**A screen of crystals that contain gallium for a chosen c-axis lattice thermal conductivity at 300 K**

The aim is to find, among 11 crystals that contain gallium, a crystal with a c-axis lattice thermal conductivity at 300 K of 31.89 W/(m K), accepted within 1.00 W/(m K). Each candidate is calculated separately with PET-OMat-S, using UPET.

Each candidate's mean atomic mass is already known. The table below lists these values.

| candidate | structure | mean atomic mass (u) |
|---|---|---|
| Al3Ga2InN6 | P3m1 | 35 |
| AlGa2SbAs2 | P3m1 | 73 |
| GaAl3As4 | I-42m | 56 |
| AlGaSbP | P3m1 | 62 |
| Al2Ga3Sb5 | R3m | 87 |
| Al3GaSb4 | P3m1 | 80 |
| GaBAs2 | R3m | 58 |
| GaAl3N4 | P6_3mc | 26 |
| AlGa2Sb2P | P3m1 | 73 |
| GaIn3P4 | P3m1 | 67 |
| AlGaInN3 | P3m1 | 42 |

In earlier results for crystals that contain gallium, the c-axis lattice thermal conductivity at 300 K mostly falls as the mean atomic mass rises, so that a higher mean atomic mass goes with a lower c-axis lattice thermal conductivity at 300 K. The candidates are chosen accordingly. The first calculation is for AlGa2SbAs2. Its c-axis lattice thermal conductivity at 300 K comes out as 14.78 W/(m K). Since the value is too low, a candidate with a lower mean atomic mass is chosen next. This is AlGaSbP, whose mean atomic mass is 62 u, and its result is 16.27 W/(m K). Because the value is too low, the search turns to GaBAs2, which has a lower mean atomic mass (58 u). The calculation gives 31.44 W/(m K). This crystal is the one that was looked for, so the search ends here.